Among 8 crystals that contain magnesium, one is sought whose width of the top valence band equals 2.47 eV to within 0.08 eV. Calculations with PBE in the unnamed plane-wave code are made for a single candidate at a time.

The candidates and their volume per atom, as obtained in earlier calculations, are tabulated below.

<table>
<tr><th>candidate</th><th>structure</th><th>volume per atom (Å³)</th></tr>
<tr><td>MgO</td><td>rock salt</td><td>9.63</td></tr>
<tr><td>MgTe</td><td>zinc blende</td><td>34.48</td></tr>
<tr><td>KMgF3</td><td>cubic perovskite</td><td>13.33</td></tr>
<tr><td>MgS</td><td>rock salt</td><td>17.88</td></tr>
<tr><td>Mg2Ge</td><td>antifluorite</td><td>22.06</td></tr>
<tr><td>MgF2</td><td>rutile</td><td>11.38</td></tr>
<tr><td>MgAl2O4</td><td>spinel</td><td>9.73</td></tr>
<tr><td>Mg2Si</td><td>Fm-3m</td><td>21.49</td></tr>
</table>

The choice is guided by earlier results for crystals that contain magnesium, in which a larger volume per atom usually accompanies a larger width of the top valence band.

Starting with MgF2 gives a width of the top valence band of 0.80 eV. This is too low, so a crystal with a larger volume per atom comes next: Mg2Ge, whose volume per atom is 22.06 Å³. It gives 2.65 eV. Drawing a straight line through the two latest results gives a volume per atom of about 21.02 Å³. Mg2Si, with 21.49 Å³, is the nearest of those remaining and gives 2.63 eV. Since the result is above the target, MgS is chosen next for its smaller volume per atom of 17.88 Å³. Its result is 2.31 eV. No crystal meeting the requirement was identified. The results gathered so far, together with the selection rule, indicate a volume per atom in the range 17.88 Å³ to 21.49 Å³. There is no untried candidate in that range. Of the crystals examined, Mg2Si came nearest, at 2.63 eV.